# Tuning the volume per atom of SiGeO4 (P2) through the share of Ge replaced by Zr

Our question concerns SiGeO4 (P2): what share of Ge replaced by Zr brings its volume per atom to 13.1 Å³, give or take 0.2 Å³? To find out, we run PBEsol calculations in the unnamed code. For this task, the runs have been set up at 0, 33.3, 66.7 and 100 % and at no other settings.

A first run at 100 % gives a value of 16.8 Å³. Since the first run already sat at an end of the range and came out too high, the search can only move the other way. 33.3 % gives 14.1 Å³.

A linear estimate from the last two runs puts the target at roughly 9 %. The nearest setting available is 0 %, which gives 13.2 Å³. That is close enough to the target of 13.1 Å³, and the search stops after three runs.